## Which of the crystals that contain cobalt has the wanted maximum lasting d-shell moment

This search goes through 10 crystals that contain cobalt for a maximum lasting d-shell moment of 2.64 μB, within 0.10 μB. PBEsol+DMFT calculations in w2dynamics 1.1.5 on the bands of Quantum ESPRESSO 7.5 treat one candidate at a time. Atomic positions and cells were first relaxed with r2SCAN. DMFT describes the paramagnet at 600 K. Earlier calculations give the maximum instantaneous d-shell moment of each candidate:

| candidate | max. instantaneous moment of a d shell (μB) |
|---|---|
| Al2CoNi5 (I4/mmm) | 1.55 |
| AlCoGe (half-Heusler) | 1.31 |
| Mn2CoSi (F-43m) | 3.10 |
| CrCoGe (P6_3/mmc) | 3.31 |
| Ga2Co3Sn2 (Immm) | 1.37 |
| AlIn2Fe3Co6 (Immm) | 2.82 |
| TiCoGe (P-62m) | 1.61 |
| CoSi (CsCl type) | 1.32 |
| Co2C (Pnnm) | 1.45 |
| FeCo2Pb (Heusler) | 2.83 |

In earlier results for crystals that contain cobalt, maximum instantaneous d-shell moment and maximum lasting d-shell moment mostly rise together. A candidate with a larger maximum instantaneous d-shell moment is therefore expected to have a larger maximum lasting d-shell moment.

The search starts with CoSi, which gives 0.26 μB.

The last result is too low. A larger maximum instantaneous d-shell moment points to FeCo2Pb (2.83 μB), which gives 2.68 μB.

A match. Search finished after two runs.